## Searching among crystals that contain gallium for a prescribed effective electron mass

Among 8 crystals that contain gallium, the aim is an effective electron mass of 0.200 mₑ (tolerance 0.010 mₑ). Candidates are calculated one by one using rVV10 in the unnamed code. For each candidate, the minimum direct gap is known from earlier calculations and is listed below.

| candidate | structure | minimum direct gap (eV) |
|---|---|---|
| ScGaBN3 | Amm2 | 1.328 |
| GaInBN3 | Amm2 | 0.390 |
| GaB3P2N2 | Pmm2 | 1.437 |
| AlGaB2N4 | Pmm2 | 2.393 |
| Ga2Ge2O5 | P-3m1 | 0.800 |
| GaBPN | P-6m2 | 0.880 |
| AlGaS2Br2 | Pmm2 | 1.422 |
| AlGaBN3 | P-3m1 | 1.416 |

For crystals that contain gallium, a larger effective electron mass has mostly been found together with a larger minimum direct gap, and the selection relies on this.

The first candidate is AlGaS2Br2, with an effective electron mass of 0.838 mₑ. The value is too high. Next comes GaInBN3, with a smaller minimum direct gap of 0.390 eV, giving 0.184 mₑ. To raise the result, the search moves to a larger minimum direct gap with Ga2Ge2O5 (0.800 eV), which gives 0.198 mₑ. With the target of 0.200 mₑ met, this crystal is the one sought, found after three runs.